Which of 10 crystals that contain aluminium has a minimum direct gap of 3.8 eV, within 0.1 eV? The minimum direct gap is calculated with PBE in Quantum ESPRESSO, one candidate at a time.

For each candidate, the mean nearest-neighbour distance is already known from previous calculations:

| candidate | structure | mean nearest-neighbour distance (Å) |
|---|---|---|
| AlIn3P4 | R3m | 2.497 |
| AlIn3N4 | P3m1 | 2.068 |
| YAlO3 | I4/mcm | 1.977 |
| Al5As3P2 | R3m | 2.422 |
| LuAlO3 | R32 | 1.999 |
| AlIn4As2P3 | R3m | 2.538 |
| AlGaAg2O4 | P-6m2 | 2.019 |
| CaZrAl2O6 | R32 | 1.953 |
| Cs2Al2SO3 | R-3m | 2.256 |
| ScAlGaN3 | I4mm | 2.045 |

Previous results for crystals that contain aluminium reveal that the mean nearest-neighbour distance and the minimum direct gap tend to move in opposite directions, those with a larger mean nearest-neighbour distance mostly having a smaller minimum direct gap. This helps to narrow the search.

The search starts with Al5As3P2, which gives 2.0 eV. Since the value is too low, the next candidate should have a smaller mean nearest-neighbour distance. Cs2Al2SO3, with 2.256 Å, gives 3.5 eV. The result falls short of the target, and the search turns to a smaller mean nearest-neighbour distance. The choice is AlIn3N4, at 2.068 Å, which yields 0.2 eV. Despite its mean nearest-neighbour distance, AlIn3N4 leaves the value further from the target than before. The guide is imperfect, and the search goes on from here. With the value below the target, CaZrAl2O6 is chosen for its smaller mean nearest-neighbour distance of 1.953 Å. Its result is 3.7 eV. This crystal fulfils the requirement, and no further candidates need to be examined.